For SiC (zinc blende), we look for the share of Si replaced by Ge that gives a volume per atom of 10.54 Å³, to within 0.09 Å³. Each run is a PBE calculation in Quantum ESPRESSO 7.5. We can carry out runs at 0, 25, 50, 75 and 100 % and at no other settings.

Our first calculation is made at 100 %. It gives 12.20 Å³. Starting at an end of the range gave a value that was too high. That leaves a single direction to search in, and the next choice is 75 %. It yields 11.75 Å³. The last two points, joined by a straight line, reach the target at about 8 %. At 0 %, the nearest setting, the result is 10.49 Å³. The run at 0 %, with 10.49 Å³, meets the target, and we stop after three runs.